A screen of crystals of space group P-3m1 for a chosen maximum zone-centre phonon frequency without LO shift

The aim is to find, among 10 crystals of space group P-3m1, a crystal with a maximum zone-centre phonon frequency without LO shift of 302 cm⁻¹, accepted within 20 cm⁻¹. Each candidate is calculated separately with r2SCAN, using VASP 6.6.1. Before the search begins, the volume per atom of each candidate is taken from earlier calculations and listed in the table that follows.

| candidate | volume per atom (Å³) |
|---|---|
| Sn2PbTe3 | 33.17 |
| Si5Ge | 20.52 |
| AlMoN2 | 9.18 |
| Zr2CN | 12.60 |
| Sr2CaSe3 | 29.34 |
| Sr2CaTe3 | 36.01 |
| Sr2CaS3 | 26.14 |
| Sn3Te2Se | 30.40 |
| YInN2 | 13.66 |
| Mg3As2 | 21.11 |

For crystals of space group P-3m1, earlier results indicate that the maximum zone-centre phonon frequency without LO shift is mostly lower where the volume per atom is larger. The search uses this to decide which candidate to try. The first candidate is Si5Ge, with a calculated maximum zone-centre phonon frequency without LO shift of 513 cm⁻¹. The last result exceeds the target, so Sr2CaSe3 is calculated next, with a larger volume per atom of 29.34 Å³. It gives 232 cm⁻¹. The last two results, joined by a straight line, meet the target at a volume per atom of about 27.14 Å³. Of the remaining crystals, Sr2CaS3 (26.14 Å³) is closest. It gives 293 cm⁻¹. At 293 cm⁻¹, the value for Sr2CaS3 is within the tolerance. The search is complete after three runs.